We want the strain along [100] under uniaxial stress at which Ge4Te3Se (Pm) has a density of 5.953 g/cm³. A deviation of up to 0.009 g/cm³ is acceptable. The calculations use r2SCAN+rVV10 in VASP 6.6.1. The calculations are limited to the settings -1.6, -0.8, 0, +0.8 and +1.6 %.

A first calculation at 0 % yields 5.919 g/cm³. We have a value that is too low. It is known that stretching a crystal usually lowers its density. That points the search toward -1.6 %. With -1.6 % we obtain 5.977 g/cm³.

We draw a straight line through the last two results. It meets the target near -0.94 %. We run at -0.8 %, the closest setting, and get 5.948 g/cm³. The value matches the target within the tolerance. The search is complete after three runs.